## The thickness of a film with (11-20) faces at which MgS (wurtzite) reaches the minimum direct gap I was after

My question here is simple: what thickness of a film with (11-20) faces brings the minimum direct gap of MgS (wurtzite) to 4.516 eV, give or take 0.006 eV? To find out, I ran HSE06 calculations in VASP 6.6.1. Only the following settings could be computed: 6, 10.1, 14.1 and 18.1 Å.

The first calculation, at 18.1 Å, comes out at 4.528 eV. At the edge of the available range, the first setting gives a value above the target. The search is thus restricted to one side. Setting 14.1 Å is tried next and yields 4.527 eV.

The last step helped but was not enough. Going on to 6 Å, I obtained 4.284 eV. Since 6 Å and 14.1 Å bracket the target, the next run is at 10.1 Å, in between. It gives 4.513 eV. That result lies within the tolerance, so four runs were all it took.